Screening crystals of space group Pmmm for a chosen volume per atom

Among 12 crystals of space group Pmmm, we look for a volume per atom of 9.68 Å³ within 0.80 Å³. Candidates are run one after another, with PET-OMat-S in UPET. The mean atomic mass of each candidate is already known:

```
candidate    mean atomic mass (u)
Rb2Sn2I3Cl3                    90
SiGe3O8                        31
Ti3TaMn4                       68
HfTaGa4                       106
TaNb3O8                        49
Ti3MoSi4                       44
Y3Sc4AlN8                      37
HfSi2GeO8                      36
Mg2Co3Ni3C2                    43
Hf2TaNbGe4                    115
Sn2Pb2TeSe3                   127
TiAlB4                         20
```

For crystals of space group Pmmm, those with a higher mean atomic mass mostly have a larger volume per atom. We use this to choose the next candidate.

We start with HfTaGa4, which gives 17.30 Å³. Above target. Rb2Sn2I3Cl3 has a lower mean atomic mass, 90 u, and gives 42.33 Å³. Rb2Sn2I3Cl3 does not follow the rule of thumb and lands further off. The mean atomic mass is not the whole story. We go on. Since the result is too high, the next candidate has a lower mean atomic mass: TiAlB4, at 20 u, giving 8.50 Å³. From the last two results, a straight line gives about 22 u for the mean atomic mass. We take SiGe3O8 (31 u) and get 9.32 Å³. The result meets the target of 9.68 Å³, so this is our crystal.